Target for this search: an electron affinity of 4.525 eV, within 0.050 eV, among 9 sheets that contain bromine. Candidates are calculated in turn with HSE06 in VASP. These results rest on structures relaxed earlier with rev-vdW-DF2.

Listed here is band gap for the candidates, as found in earlier calculations.

| candidate | form | band gap (eV) |
|---|---|---|
| GePbPBr | 2 layers | 1.065 |
| FeBr3 | 2 layers | 2.094 |
| CdBr2 | parallel, Br over Br | 4.327 |
| VBr3 | single layer | 2.500 |
| CrBr3 | single layer | 3.070 |
| Sn2AsBr | 2 layers | 0.800 |
| MnZnBr4 | 2 layers | 3.697 |
| CrSBr | single layer | 1.939 |
| CoNiBr4 | 2 layers | 2.688 |

Guiding the choice is a rule from earlier results for sheets that contain bromine: as band gap rises, electron affinity mostly falls.

A first calculation on CdBr2 yields 3.716 eV. Since the result is too low, CoNiBr4 is chosen next for its smaller band gap of 2.688 eV, and it gives 4.555 eV. With this result the crystal that was looked for has been found.